Looking through oxygen-doped crystals that contain nitrogen for a given change in volume per atom

The aim is to find, among 11 oxygen-doped crystals that contain nitrogen, a crystal whose change in volume per atom is 1.706 % within 0.070 %. We calculate one candidate after another, using PBE in the unnamed plane-wave code.

The following table summarises what earlier calculations tell us about the distance to the site's neighbours of each candidate.

```
candidate  crystal structure                                                             defect  mean distance to neighbours (Å)
Y2Sc2InN5               C2/m                                          O-doped, cell of 30 atoms                           2.4261
YSc3AlN5                 R3m                                          O-doped, cell of 30 atoms                           2.3386
Al5GaN6                   Cm                                          O-doped, cell of 36 atoms                           1.9989
La2PN                   R-3m  O-doped, +1% biaxial strain in the (0001) plane, cell of 28 atoms                           2.7754
NaGe2N3               Cmc2_1                                          O-doped, cell of 36 atoms                           1.8953
MoN                   P6_3mc                                          O-doped, cell of 32 atoms                           2.2459
Ta5NbN3                   Cm                                          O-doped, cell of 27 atoms                           2.1807
Y2ScAlN4                R-3m                                          O-doped, cell of 32 atoms                           2.3564
Sn3N4                   P31c                                          O-doped, cell of 28 atoms                           2.1290
Zr3CN                    R3c                                          O-doped, cell of 30 atoms                           2.3251
Sc2GaInN4               P3m1                                          O-doped, cell of 32 atoms                           2.1961
```

Earlier results for oxygen-doped crystals that contain nitrogen show that those with a larger distance to the site's neighbours mostly have a smaller change in volume per atom, and we use this to guide the choice.

1. Our first choice is O-doped MoN. Its change in volume per atom is 0.203 %.
2. To bring the result up, we choose O-doped NaGe2N3, whose distance to the site's neighbours is smaller at 1.8953 Å. The calculation gives 1.731 %.

The result for O-doped NaGe2N3, 1.731 %, is close enough to 1.706 %. It took two runs.